### Searching crystals of space group Cm for a chosen band gap

The search covers 16 crystals of space group Cm, looking for one with a band gap of 1.282 eV, within 0.070 eV. Each candidate is calculated separately with PBEsol in GPAW. The following table lists the known mean atomic mass of each candidate.

```
candidate     mean atomic mass (u)
CdFeSeS                       69.8
TaMo2Si5Ge                    65.1
CdHgS2                        94.3
Al5As4P                       46.6
AuHgPbSb2                    169.7
Si2GeSn                       61.9
TaNb3VN5                      58.1
In2Ag2Si                      94.7
In8SeS7                       76.4
Ga3In2SbAs4                   86.0
Li2HgSiTeSe3                  75.9
GePbN2O                       64.8
AlGaIn2O6                     42.2
Al2InP3                       43.6
Ba3HfAl2O8                    55.2
Zn3HgTe4                     113.4
```

A pattern from earlier results for crystals of space group Cm helps here: those whose mean atomic mass is higher mostly have a band gap that is smaller.

1. The search starts with Ga3In2SbAs4, whose band gap turns out to be 0.000 eV.
2. The result lies below the target. We move to a crystal with a lower mean atomic mass, AlGaIn2O6 (42.2 u), and get 1.325 eV.

That is close enough to the target to end the search, after two runs, with this crystal.